This entry searches 9 crystals that contain selenium for an effective hole mass of 0.19 mₑ. A deviation of 0.03 mₑ is accepted. Each candidate is calculated in turn with SCAN in VASP 6.6.1. These calculations start from structures relaxed with r2SCAN+rVV10. Each candidate has a band gap from earlier calculations. These values are collected in the table.

| candidate | structure | band gap (eV) |
|---|---|---|
| Ge4SnTe4Se | R3m | 0.5 |
| Ge4TeSe3 | Pm | 0.7 |
| Ge4TeSe2S | Pm | 0.8 |
| WMoSe4 | P-6m2 | 1.1 |
| W3Te4Se2 | P3m1 | 0.3 |
| W2Mo2Te5Se2S | Cm | 0.9 |
| Ge2TeSe | Pmn2_1 | 0.5 |
| Ge8Te3Se4S | Pm | 0.7 |
| Sc2Se3 | Pnma | 0.5 |

For crystals that contain selenium, the band gap and the effective hole mass tend to rise together. A larger band gap usually means a larger effective hole mass. The search uses this pattern. The search starts with Ge8Te3Se4S. The result is 0.44 mₑ. The target is lower. Hence Ge4SnTe4Se is tried, whose band gap is smaller at 0.5 eV. Its value is 0.20 mₑ. This is the crystal sought. The search stops after two runs.